To identify the pressure giving a volume per atom of 10.851 Å³ (tolerance 0.020 Å³) for Co4Si3Ge (R3), we performed r2SCAN calculations in GPAW at several settings. Runs are available at 0, 2.5, 5 and 7.5 GPa and at no other settings.

At 0 GPa, the calculated value is 10.966 Å³. Because pressure lowers the volume per atom, a result that is too high points towards 5 GPa. The calculation at that setting gives 10.743 Å³. From the last two runs, a linear estimate puts the target at approximately 2.6 GPa. At 2.5 GPa, the closest available setting, the value is 10.851 Å³. As this falls within the tolerance, the search stops, having taken three runs in total.